This section searches 8 crystals that contain hydrogen for an effective hole mass of 1.168 mₑ within 0.030 mₑ, calculating one candidate after another with GLLB-SC in GPAW. All calculations use structures previously relaxed with PBEsol.

The table lists the band gap of each candidate as obtained in earlier calculations.

```
candidate           band gap (eV)
Ca3Ga3Ge2SnH3 (R3)            1.0
SrAlSiH (P3m1)                1.5
Mg4H5F3 (Imm2)                8.3
Mg3AsH3 (Pm-3m)               4.4
RbCdH2I3O (Cc)                4.4
Mg3CdH6F2 (Amm2)              5.3
Cs2LiGaH4F2 (C2/m)            5.2
SrAlGeH (P3m1)                1.6
```

In earlier results for crystals that contain hydrogen, the effective hole mass mostly rises with the band gap: a larger band gap goes with a larger effective hole mass. The candidates are chosen accordingly.

The first candidate is Ca3Ga3Ge2SnH3, with an effective hole mass of 0.109 mₑ. The value is below the target, which calls for a larger band gap. Mg3CdH6F2, at 5.3 eV, gives 1.161 mₑ. This crystal is the one sought, and the search ends after two runs.